**Determination of the pressure at which TaAl3 (I4/mmm) attains a target mean nearest-neighbour distance**

Calculations with CHGNet 0.3.0 in the chgnet package were used to find the pressure that brings the mean nearest-neighbour distance of TaAl3 (I4/mmm) to 2.70 Å within 0.01 Å. Within this data set, the setting takes the values 0, 4, 8 and 16 GPa only.

A first run was made at 0 GPa. It gives 2.74 Å. It is known that pressure usually brings the atoms closer together. As the value so far is too high, the next run used 8 GPa and yielded 2.67 Å. Drawing a straight line through the last two points places the target at about 4.6 GPa. The run at 4 GPa, the nearest available setting, gives 2.70 Å. The result agrees with the target of 2.70 Å within the tolerance, so no further runs were made.